Searching crystals that contain gallium for a wanted formation energy

The question is which of 10 crystals that contain gallium has a formation energy of -0.2258 eV/atom, within 0.0100 eV/atom. The formation energy is calculated with LDA in SIESTA, one candidate at a time.

Previous calculations provide the mean nearest-neighbour distance for all candidates, as follows:

```
candidate,mean nearest-neighbour distance (Å)
Sc2AlGaInN5 (Imm2),2.1209
GaSbS3 (C2/m),2.4048
Li2Ga2TeSe3 (P3m1),2.5111
Ga3As2P (I-4m2),2.3996
AlGaInP3 (Imm2),2.3894
GaSe (P-6m2),2.4380
Ga2SbAs (P3m1),2.5068
GaInTe2 (I222),2.8525
GaTe (P6_3/mmc),2.5363
SrTiGaIr (F-43m),2.8110
```

The choice of candidates rests on earlier results for crystals that contain gallium: those with a larger mean nearest-neighbour distance mostly have a higher formation energy. GaSbS3 comes first. The calculation gives -0.5061 eV/atom. That is too low, so the next candidate has a larger mean nearest-neighbour distance: GaTe, at 2.5363 Å. It gives -0.3021 eV/atom. The result is below the target, so I took SrTiGaIr, with a larger mean nearest-neighbour distance of 2.8110 Å. It gives -0.2191 eV/atom. This is the crystal in question. The search is finished after three runs.